In this example, the question is at which share of Nb replaced by Ta the lattice parameter c of Hf4Nb3C7 (C2/m) reaches 9.6648 Å, within 0.0020 Å. To answer it, we run calculations with rev-vdW-DF2 in CP2K. You cannot pick any value you like here. Runs are possible at 0, 33.3, 66.7 and 100 %, and at no other settings.

Our first try is at 66.7 %, and it gives 9.6520 Å.

Since the result is too low and a single run cannot show the direction, we try 33.3 % next, which gives 9.6634 Å.

This result is close enough to the target of 9.6648 Å, and the search stops here after two runs.